We searched among 12 crystals that contain cobalt for one with a bulk modulus of 159.42 GPa, within 2.00 GPa, calculating the bulk modulus of one candidate at a time with rigid-ion Morse in LAMMPS. The volume per atom of each candidate was already known from earlier calculations and is listed below.

```json
[
  {"candidate": "ZnCoO2 (P-4m2)", "volume per atom (Å³)": 11.8},
  {"candidate": "MgCo3O4 (Cm)", "volume per atom (Å³)": 12.0},
  {"candidate": "Mg5CoO6 (P3m1)", "volume per atom (Å³)": 12.0},
  {"candidate": "Mg3Co5O8 (P3m1)", "volume per atom (Å³)": 12.0},
  {"candidate": "ZnCoO2 (Cm)", "volume per atom (Å³)": 11.8},
  {"candidate": "MgCoO2 (Pmc2_1)", "volume per atom (Å³)": 12.0},
  {"candidate": "Zn5CoO6 (P3m1)", "volume per atom (Å³)": 11.7},
  {"candidate": "TiCo2SnO6 (R3)", "volume per atom (Å³)": 11.0},
  {"candidate": "Zn2CoO3 (Imm2)", "volume per atom (Å³)": 11.8},
  {"candidate": "CoO (rock salt)", "volume per atom (Å³)": 9.5},
  {"candidate": "MgAl4CoO8 (F-43m)", "volume per atom (Å³)": 9.4},
  {"candidate": "Li2TiCoO4 (C2/m)", "volume per atom (Å³)": 9.3}
]
```

The choice was guided by earlier results for crystals that contain cobalt: among them, a larger volume per atom mostly came with a lower bulk modulus.

For the first candidate, ZnCoO2 (Cm), the calculation gave 132.95 GPa. The value lay below the target, so the search moved to a smaller volume per atom. For TiCo2SnO6, with 11.0 Å³, the calculation gave 147.98 GPa. Since the value was below the target, the search moved to a smaller volume per atom with CoO, at 9.5 Å³, which gave 159.39 GPa. This crystal fell within the tolerance, so the search was complete after three runs.